### Tuning the density of states near the Fermi level of AlGaCo2Ag2O6 (Pmm2) by biaxial strain in the (001) plane

Calculations with PBE in the unnamed code were used to locate the biaxial strain in the (001) plane at which the density of states near the Fermi level of AlGaCo2Ag2O6 (Pmm2) came to 0.348 states/eV per atom, within 0.001 states/eV per atom. Only the settings -1.2, 0, +1.2 and +2.4 % were available for the calculations.

The starting point was +2.4 %, with a result of 0.442 states/eV per atom.

An extreme setting was used first, and its result was too high. This left settings on one side only. Of these, 0 % was calculated next, with a result of 0.348 states/eV per atom.

This value fell within the tolerance, so the search was concluded after two runs.